We want to find the biaxial strain in the (0001) plane at which GaN (wurtzite) has an elastic constant C11 of 342 GPa, give or take 3 GPa. To get there we run PBEsol calculations in Quantum ESPRESSO 7.5. Keep in mind that runs are possible only at 0, +1, +2 and +3 %, and at no other setting.

First we try +2 %. The result is 309 GPa.

The result is too low, and we need a second point to know which way to move. At 0 % we get 343 GPa. That falls within the tolerance, so we are done.